## Finding the pressure that gives CuGeO2 (P4/nmm) the wanted mean nearest-neighbour distance

The question is simple to state: what pressure gives CuGeO2 (P4/nmm) a mean nearest-neighbour distance of 2.013 Å, to within 0.002 Å? Calculations with PBE in GPAW provide the answer. I can only run the calculation at the following settings: 0, 2.5, 5 and 7.5 GPa.

The first run, at 0 GPa, gives 2.045 Å. My result is too high at this point. Since pressure usually brings the atoms closer together, the next setting should be 5 GPa. It gives 2.023 Å.

From the last two runs, a straight line suggests about 7.3 GPa. I take 7.5 GPa, the nearest available setting, which gives 2.013 Å. This is within the tolerance, so the search ends here.